We sought the biaxial strain in the (001) plane at which the density of Ti2NiPtSi4 (Pm) reaches 6.37 g/cm³, within 0.01 g/cm³, using PET-OMat-S calculations in UPET. Within this study, runs can be made at -1, -0.5, 0, +0.5 and +1 % and at no other setting.

Starting from 0 %, we obtain 6.44 g/cm³.

At this stage the result was too high. It is known that stretching a crystal usually lowers its density, so +1 % was chosen next, giving 6.37 g/cm³. The result agrees with the target of 6.37 g/cm³ within the tolerance, so the search stopped here.